Goal: find the pressure at which the lattice parameter a of In7Cu2Ag2Au (P2) reaches 5.3091 Å, within 0.0080 Å. Calculations with r2SCAN in VASP. Runs are possible only at 0, 2, 4 and 6 GPa.

First run at 0 GPa gives 5.3658 Å. Current result: too high. Because pressure usually shortens the lattice parameters, 2 GPa is the setting to try next. The run gives 5.3101 Å. This result is close enough to 5.3091 Å, and the search ends.